Band gap of HfSe2 (CdI2 type) as a function of biaxial strain in the (0001) plane

The question is at which biaxial strain in the (0001) plane the band gap of HfSe2 (CdI2 type) comes to 0.997 eV to within 0.020 eV. It is answered by calculations with HSEsol in VASP 6.6.1. Geometries were taken from a prior relaxation with PBE+D3(BJ). Only the settings -1.5, 0, +1.5 and +3 % are available for the calculations.

An initial run at 0 % returns 0.849 eV. The result lies below the target. A single run cannot indicate the direction of change, so a second is made at +3 %, returning 0.983 eV. The result agrees with the target of 0.997 eV to within the tolerance, so the search is complete after two runs.